The aim here is to identify, among 9 films that contain iron, a crystal whose density of states near the Fermi level equals 0.91 states/eV per atom within 0.01 states/eV per atom. Candidates are calculated one after another with PBE in VASP.

The mean nearest-neighbour distance of each candidate is known from earlier calculations and is listed below.

```
candidate        crystal structure                    film  mean nearest-neighbour distance (Å)
Fe2Co3(001)                 I4/mmm                  21.3 Å                               2.4187
Fe3Pd(010)                    Cmmm                   4.2 Å                               2.4677
Fe3Co2Ni(100)                 Cmmm                   3.9 Å                               2.3997
Fe3Ni2Pt(100)                 Cmmm                   5.5 Å                               2.4972
MnFeNi4Si2(110)                  –  8 Å, Fe at the surface                               2.4197
FeCo(010)                     Cmmm                  16.2 Å                               2.4308
Fe2CoRh(001)                  Cmcm                   8.3 Å                               2.4550
Fe4B3(001)                    C2/c                   3.7 Å                               1.9192
FeNi(101)                   P4/mmm                   8.2 Å                               2.4757
```

For films that contain iron, earlier results suggest that a larger mean nearest-neighbour distance usually accompanies a higher density of states near the Fermi level, and the candidates are chosen with this in mind.

The first calculation, for Fe3Co2Ni(100), gives a density of states near the Fermi level of 0.88 states/eV per atom. Being too low, this value points to a crystal with a larger mean nearest-neighbour distance. Fe2CoRh(001), with 2.4550 Å, is calculated next and gives 0.79 states/eV per atom. The outcome for Fe2CoRh(001) runs against the guiding tendency and takes the value further from the target. The mean nearest-neighbour distance is therefore an imperfect guide, and the search goes on. Since the value falls short of the target, the next candidate should have a larger mean nearest-neighbour distance. The choice falls on Fe3Ni2Pt(100) (2.4972 Å), which gives 1.03 states/eV per atom. A straight line through the preceding two results meets the target at a mean nearest-neighbour distance of approximately 2.4761 Å. The candidate closest to this is FeNi(101), with 2.4757 Å, and it yields 0.92 states/eV per atom. This identifies the crystal sought, and the search concludes after four runs.